Selecting from crystals that contain niobium a crystal with a required density of states near the Fermi level

The target is a density of states near the Fermi level of 0.49 states/eV per atom, within 0.03 states/eV per atom, among 10 crystals that contain niobium. Calculations with WC in Quantum ESPRESSO were done for one candidate at a time.

Earlier calculations give the volume per atom for every candidate, as shown in the following table.

<table>
<tr><th>candidate</th><th>volume per atom (Å³)</th></tr>
<tr><td>NbB2 (P6/mmm)</td><td>9.12</td></tr>
<tr><td>Ta2Nb2CN (P3m1)</td><td>13.58</td></tr>
<tr><td>TaNb3C4 (Pm-3m)</td><td>11.08</td></tr>
<tr><td>TaNbMo2C2 (P3m1)</td><td>13.03</td></tr>
<tr><td>NbRu (P4/mmm)</td><td>15.56</td></tr>
<tr><td>NbWC2 (P-6m2)</td><td>10.85</td></tr>
<tr><td>ZrNb2 (cubic Laves)</td><td>19.62</td></tr>
<tr><td>ZrNbPb2O6 (P4/mmm)</td><td>13.75</td></tr>
<tr><td>NbPd3 (I4/mmm)</td><td>15.09</td></tr>
<tr><td>Nb3Sn (Cu3Au type)</td><td>18.34</td></tr>
</table>

Earlier results for crystals that contain niobium show that those with a larger volume per atom mostly have a higher density of states near the Fermi level, and this was used to guide the choice of candidates. I began with Ta2Nb2CN, which gives 0.38 states/eV per atom. The result falls short of the target, so NbPd3 was chosen for its larger volume per atom (15.09 Å³). It gives 0.47 states/eV per atom. NbPd3 comes out at 0.47 states/eV per atom, which meets the target of 0.49 states/eV per atom, so two runs were enough.